Among 13 crystals of three elements, one with a volume per atom of 12.610 Å³, within 0.600 Å³, is sought. Candidates are calculated one at a time with PBEsol in VASP. Each candidate comes with a known mean atomic mass, listed below.

\begin{tabular}{lrr}
\hline
candidate & structure & mean atomic mass (u) \\
\hline
HgCdSe2 & P6\_3mc & 117.74 \\
Ge2SnN4 & Cc & 45.71 \\
Zr4SiN3 & P2/m & 54.38 \\
HfNiGe5 & P4/mmm & 85.76 \\
Mg2CdO3 & Immm & 34.84 \\
In4AsP3 & R-3m & 78.39 \\
InB3Sb4 & P-43m & 79.29 \\
TaO2F & P4/mmm & 57.99 \\
La5YO9 & R3 & 61.83 \\
KCdP & P4/nmm & 60.83 \\
LiNbO2 & P-3m1 & 32.96 \\
ZnCdP4 & F222 & 50.28 \\
TiV3O8 & Pm & 27.39 \\
\hline
\end{tabular}

For crystals of three elements, earlier results link a higher mean atomic mass to a larger volume per atom in most cases, which guides the choice of candidate. The first result, for In4AsP3, is 20.909 Å³. The value is too high, so Ge2SnN4 is tried next for its lower mean atomic mass of 45.71 u. It gives 12.428 Å³. Being close enough to 12.610 Å³, this crystal ends the search.